We run VASP with PBE at several values of the strain along [100] under uniaxial stress until the volume per atom of CuAg5Sn2 (Pmm2) lies within 0.01 Å³ of 18.73 Å³. Runs are possible only at -2.4, -1.2, 0, +1.2 and +2.4 %, and the search therefore stays within this set.

At 0 %, the first calculation yields 18.68 Å³. The current value is too low. Since stretching a crystal usually gives it more volume, the search moves to +2.4 %, which gives 18.79 Å³.

From a linear estimate through the last two points, the target lies at about +1.1 %. At the nearest setting, +1.2 %, we find 18.73 Å³. The result meets the target of 18.73 Å³ within the tolerance, so the search stops here.